We look for a crystal among 13 crystals of space group Pmn2_1 with a refractive index of 1.963. A deviation of up to 0.030 is accepted. Each candidate is calculated separately with VASP at the PBE level.

We already have minimum direct gaps for all candidates from earlier calculations. They are listed below.

| candidate | minimum direct gap (eV) |
|---|---|
| TiGeO4 | 1.56 |
| LiAgCl2 | 2.39 |
| Al2SeS | 1.80 |
| LiAgF2 | 1.66 |
| Al2PCl | 1.71 |
| ZrGeO4 | 1.77 |
| AlHO2 | 5.69 |
| CdZnS2 | 1.39 |
| YHO2 | 4.98 |
| LiAgH2 | 2.03 |
| InHO2 | 1.74 |
| GaHO2 | 2.98 |
| Li3PO4 | 6.02 |

For crystals of space group Pmn2_1, earlier results link minimum direct gap and refractive index. As the minimum direct gap rises, the refractive index usually falls. The choice follows that link. The search begins with LiAgF2, which gives 1.732. Since the value is too low, we look for a smaller minimum direct gap. CdZnS2 has 1.39 eV. It gives 2.454. Since the value is too high, we look for a larger minimum direct gap. TiGeO4 has 1.56 eV. It gives 2.453. Status: finished, no crystal found. From the results and the search rule, the wanted crystal would need a minimum direct gap from 1.56 eV to 1.66 eV. No remaining candidate has a minimum direct gap in that span. The closest value was the one for LiAgF2, at 1.732.